### Finding a crystal with a given bulk modulus among crystals that contain nitrogen

The task is to find, among 15 crystals that contain nitrogen, one with a bulk modulus of 89.34 GPa to within 9.00 GPa. I run PET-OMAD-S in UPET for one candidate after another.

The table gives the formation energy of each candidate, taken from earlier calculations.

```
candidate             formation energy (eV/atom)
LaSc4InN6 (C2/m)                         -1.4490
Ga4In3As5N2 (R3m)                        -0.0647
TiTa2Nb2N5 (I4/mmm)                      -1.3270
Sc3GaIn3N7 (R3m)                         -0.8272
TaNb4VN6 (Amm2)                          -1.3050
ScInN2 (Pmmn)                            -0.9351
Hf3Ti2WN6 (C2/m)                         -1.6097
MgGeN2 (R-3m)                            -0.5201
Hf2W5N7 (C2/m)                           -0.5720
GaIn3SbN3 (Pm)                            0.1566
Al6P5N (P31m)                            -0.6466
Al2In3BN6 (P31m)                         -0.4252
LiCdN (half-Heusler)                     -0.0247
YSc2In3N6 (I4mm)                         -0.8861
YSc4InN6 (C2/m)                          -1.6464
```

In earlier results for crystals that contain nitrogen, the bulk modulus mostly went down when the formation energy went up. This guides the search. For MgGeN2, the first candidate, the bulk modulus comes out as 192.58 GPa. That is too high, so I take a crystal with a higher formation energy next: GaIn3SbN3, whose formation energy is 0.1566 eV/atom. It gives 65.82 GPa. Linear estimate from the last two runs: a formation energy of about 0.0310 eV/atom. Of those left, LiCdN (-0.0247 eV/atom) is nearest and gives 92.85 GPa. This crystal meets the target, and I end the search.